Which of these 13 crystals of space group Cm reaches an effective hole mass of 0.54 mₑ, within 0.03 mₑ? Candidates are calculated singly with rev-vdW-DF2 in VASP 6.6.1.

From earlier calculations, the candidates have the following values of band gap.

| candidate | band gap (eV) |
|---|---|
| Ga3InSe4 | 0.432 |
| Sn3Bi6Te11Se | 0.378 |
| Pb4TeSe2S | 0.595 |
| Bi2Sb2Te3SeS2 | 0.511 |
| W3TeS5 | 0.814 |
| Sb4Te2Se3S | 0.399 |
| Zr2Se3S | 0.296 |
| Mo4Se5S3 | 0.835 |
| BiSbSe2S | 0.355 |
| In4Sb4Se3S | 0.757 |
| Mo2SeS3 | 0.807 |
| Ge4TeSe2S | 0.602 |
| Ge4Se3S | 0.719 |

Use the trend found earlier for crystals of space group Cm: a larger band gap mostly means a larger effective hole mass. The search begins with Zr2Se3S, giving 0.33 mₑ. This is too low, so a crystal with a larger band gap comes next: Sb4Te2Se3S, with a band gap of 0.399 eV. It gives 0.20 mₑ. With Sb4Te2Se3S, the result departs from the target despite the rule of thumb. Band gap is therefore not everything, and we proceed. To bring the value up, we choose a larger band gap. Ge4TeSe2S has 0.602 eV and gives 0.41 mₑ. By a straight line through the last two points, the target needs a band gap near 0.728 eV. Ge4Se3S, with 0.719 eV, is closest among the rest and yields 0.41 mₑ. Too low, so the next pick has a larger band gap: W3TeS5, 0.814 eV, giving 0.83 mₑ. A straight line through the last two results puts the target at a band gap of about 0.748 eV. Of the crystals left, In4Sb4Se3S comes nearest (0.757 eV), and it gives 0.55 mₑ. This is the crystal sought, found after six runs.